Which of 13 crystals that contain bismuth has a minimum direct gap of 1.377 eV, within 0.080 eV? The minimum direct gap is calculated with PBEsol in VASP 6.6.1, one candidate at a time. The geometries are those obtained by relaxing each crystal with PBE.

For all candidates, the mean atomic mass is known in advance:

| candidate | structure | mean atomic mass (u) |
|---|---|---|
| SrCuBiO3 | Cmcm | 68.0 |
| KHf2BiO6 | Fm-3m | 70.1 |
| ScBBi2O6 | R3 | 57.0 |
| LaAl2BiO6 | I-42m | 49.8 |
| Li2NbBiO6 | R3 | 41.2 |
| ScAlBi2O6 | R3 | 58.6 |
| Cs4NbBiCl12 | R-3m | 69.9 |
| SrCuBiSe3 | Cmcm | 99.5 |
| NaBiO2 | P6_3/mmc | 66.0 |
| AlBiO3 | R3m | 56.8 |
| YBiO3 | P3m1 | 69.2 |
| Sc2AlBiO6 | R3 | 42.2 |
| LaSc2BiO6 | P3m1 | 53.4 |

Among crystals that contain bismuth, a higher mean atomic mass mostly goes with a smaller minimum direct gap, as earlier results show. The search uses this to pick candidates.

We start with Cs4NbBiCl12 and obtain 0.672 eV. This is too low, so the next candidate has a lower mean atomic mass: ScBBi2O6, at 57.0 u. It gives 3.425 eV. A straight line through the last two results puts the target at a mean atomic mass of about 66.6 u. Of the remaining candidates, NaBiO2 comes nearest, at 66.0 u, and gives 1.728 eV. The linear estimate from the last two results places the target near a mean atomic mass of 67.9 u. The closest candidate left is SrCuBiO3 (68.0 u), which yields 1.350 eV. That meets the tolerance. The search ends here after four runs.